Which of the crystals of space group Cmmm that contain bromine comes closest to the wanted minimum direct gap

We want to find, among 8 crystals of space group Cmmm that contain bromine, one whose minimum direct gap is 1.10 eV to within 0.20 eV. Each candidate is calculated in turn with PBEsol in VASP 6.6.1.

Below is the formation energy of every candidate as obtained in earlier calculations.

```
candidate	formation energy (eV/atom)
Mg2AlTlBr8	-1.25
Sr2Br2O	-2.37
RbKAl2Br8	-1.37
Rb2Ca2BrCl5	-2.25
Cs2Ge2BrCl5	-1.36
Cs2Sn2BrCl5	-1.46
TlBiBr4	-0.86
Cs2Ba2BrCl5	-2.26
```

The choice is guided by a pattern seen in earlier results for crystals of space group Cmmm that contain bromine: a higher formation energy mostly comes with a smaller minimum direct gap. For Cs2Ba2BrCl5, the first candidate, the calculation yields 4.46 eV. The target lies below this value. The next crystal should have a higher formation energy, and Mg2AlTlBr8, at −1.25 eV/atom, is chosen. Its result is 1.76 eV. The linear estimate from the last two results is a formation energy of about −1.00 eV/atom, so we take TlBiBr4, whose formation energy of −0.86 eV/atom is nearest among those left. It gives 1.19 eV. This crystal meets the tolerance, and the search closes after three runs.